The task is to find the pressure at which Ga2InAsP2 (P3m1) has a volume per atom of 21.84 Å³, within 0.09 Å³. The calculations use rev-vdW-DF2 in CP2K 2026.2. Results can be obtained at 0, 2, 4 and 6 GPa only.

The first run, at 0 GPa, gives 23.63 Å³. So far the value is too high. It is known that pressure lowers the volume per atom. This points to 4 GPa as the next setting. The result is 22.33 Å³. A straight line through the last two runs reaches the target near 5.5 GPa. The nearest available setting is 6 GPa, which gives 21.81 Å³. The result is close enough to the target. No further runs are needed.